Among 13 crystals of 5 elements, the task is to find one with an effective electron mass of 0.16 mₑ, within 0.02 mₑ. The effective electron mass is calculated with r2SCAN in VASP 6.6.1, one candidate at a time. The table below lists the band gap of every candidate, taken from earlier calculations.

<table>
<tr><th>candidate</th><th>structure</th><th>band gap (eV)</th></tr>
<tr><td>Ba4Ge2Te3Se4S</td><td>Pm</td><td>1.407</td></tr>
<tr><td>Zn2Cu4SiGeS8</td><td>C2</td><td>1.264</td></tr>
<tr><td>NaCdCO3F</td><td>P-6m2</td><td>2.880</td></tr>
<tr><td>Cd2GeSnAsP3</td><td>P1</td><td>0.745</td></tr>
<tr><td>ZnCuAgSiS4</td><td>I-4</td><td>1.556</td></tr>
<tr><td>Y2Sc4AlIn3N10</td><td>C2</td><td>1.643</td></tr>
<tr><td>Cs2AgBiI4Br2</td><td>I4/mmm</td><td>1.224</td></tr>
<tr><td>Cd2Pb2TeSe2S</td><td>Pc</td><td>0.791</td></tr>
<tr><td>Y2Sc4AlGaN8</td><td>P1</td><td>0.957</td></tr>
<tr><td>Al2Ga2SbAs2P</td><td>Aem2</td><td>1.024</td></tr>
<tr><td>Zn4AlGaAg2Se8</td><td>Amm2</td><td>1.428</td></tr>
<tr><td>Na3Ta2NbB2O12</td><td>Amm2</td><td>2.837</td></tr>
<tr><td>CuAgHgSiS4</td><td>I-4</td><td>0.611</td></tr>
</table>

Among crystals of 5 elements, a larger band gap has mostly gone together with a larger effective electron mass in earlier results, and the search uses this to choose the next candidate.

First, NaCdCO3F is calculated, giving 0.45 mₑ. That is too high. A candidate with a smaller band gap is needed, so Y2Sc4AlIn3N10 (1.643 eV) comes next and gives 0.61 mₑ. Against expectation, Y2Sc4AlIn3N10 lies further from the target. The band gap alone does not decide the outcome, so the search goes on. Since the value is too high, the next choice is CuAgHgSiS4, with a smaller band gap of 0.611 eV. The result is 0.17 mₑ. This crystal meets the requirement, and the search ends here.